Sought: the biaxial strain in the (001) plane that brings the maximum atomic spin moment of CoNiB (Ima2) to 0.217 μB, within 0.006 μB. Each run uses PBEsol in VASP. Runs are restricted to -1.6, -0.8, 0, +0.8 and +1.6 %, and the search is confined to these settings.

A first run at 0 % yields 0.249 μB. Since the result is too high and a single run says nothing about direction, +1.6 % is tried next. The result is 0.332 μB. Drawing a straight line through the last two results puts the target near −0.62 %. The run at −0.8 %, the nearest setting, gives 0.219 μB. That result is within the tolerance, and the search stops after three runs.